Which share of Ba replaced by Pb gives BaZnO2 (P3_121) the mean nearest-neighbour distance we want

This search looks for the share of Ba replaced by Pb that gives BaZnO2 (P3_121) a mean nearest-neighbour distance of 2.142 Å, within 0.003 Å. All runs use MACE-MPA-0 in MACE. Only a fixed set of settings is available for runs, namely 0, 33.3, 66.7 and 100 %.

The first result, at 66.7 %, is 2.108 Å.
That is too low, and from one run we cannot tell which way to go, so the second run is at 33.3 %. It gives 2.121 Å.
We are closer but not yet there, so the next run goes further, to 0 %. It gives 2.140 Å.
This is close enough to the target of 2.142 Å, which ends the search after three runs.